### The pressure at which HfSeS (P3m1) attains a prescribed band gap

We determine the pressure for which the band gap of HfSeS (P3m1) comes to 0.39 eV, within 0.01 eV, by a sequence of calculations with PBE+D3(BJ) in VASP. At settings other than 0, 0.5, 1 and 2 GPa, no runs could be done.

A first run is made at 1 GPa. It gives 0.47 eV. Being too high, the result calls for a change of setting whose direction is not yet known. The run at 0.5 GPa gives 0.51 eV. Drawing a straight line through the two most recent results gives an estimate of about 2.00 GPa. At the nearest available setting, 2 GPa, the value is 0.38 eV. Since this value satisfies the tolerance, the search terminates after three runs.